Which of 11 crystals that contain cadmium has an effective electron mass of 0.254 mₑ, within 0.009 mₑ? The effective electron mass is calculated for one candidate at a time with PBE+D3 in CP2K 2026.2. The candidates and their band gaps from earlier calculations are listed in the table.

| candidate | band gap (eV) |
|---|---|
| CdS (P6_3mc) | 1.129 |
| ZnCdSn2O6 (R3) | 0.945 |
| Mg2Cd2Te3Se (C2) | 1.251 |
| CaMgCd2Cl8 (P2/m) | 3.714 |
| MgZn3Cd2O6 (Cm) | 0.569 |
| ZnCd4Te5 (Imm2) | 0.682 |
| Zn3CdSeS3 (Amm2) | 1.064 |
| CdHgI4 (P-4m2) | 1.474 |
| MgCdAs2O7 (C2) | 2.055 |
| MgZnCdO3 (Cm) | 0.863 |
| CdS (wurtzite) | 1.112 |

For crystals that contain cadmium, earlier results link band gap and effective electron mass. A larger band gap usually comes with a larger effective electron mass. The next candidate is chosen on this basis. First comes MgZn3Cd2O6, with an effective electron mass of 0.124 mₑ. The result lies below the target. Next is CdHgI4, with a larger band gap of 1.474 eV. It gives 0.251 mₑ. This crystal matches the target. The search ends after two runs.